Selecting from crystals of space group P-6m2 by density

Which of 14 crystals of space group P-6m2 reaches a density of 4.0 g/cm³, within 0.3 g/cm³? We answer this with MACE-MPA-0 in MACE, calculating one candidate at a time.

Below, we list the mean atomic mass that is already known for each candidate.

```
candidate,mean atomic mass (u)
TaNb5N6,60.8
Y2CuAgO4,51.7
MgSc2C2,27.6
NiAgRu6,96.6
ZrHfNi6,77.7
Ta2NbWC4,85.8
Gd2Se2S,100.9
NbAl6Mo,43.8
BaSrZr2S6,60.0
Mn3Fe3Sn2,71.2
Co2PBr,57.2
Ca3ZrAs2C,53.3
Sc2GaP3,42.1
Ru4SiGe,84.2
```

Earlier results for crystals of space group P-6m2 show that those with a higher mean atomic mass mostly have a higher density. This guides the choice among the candidates.

The first candidate is TaNb5N6, with a density of 9.3 g/cm³. That is too high, so the next candidate has a lower mean atomic mass: MgSc2C2, at 27.6 u. It gives 3.0 g/cm³. The result falls short of the target. We pick Sc2GaP3, with a higher mean atomic mass of 42.1 u, and obtain 3.8 g/cm³. This crystal meets the target, and the search ends.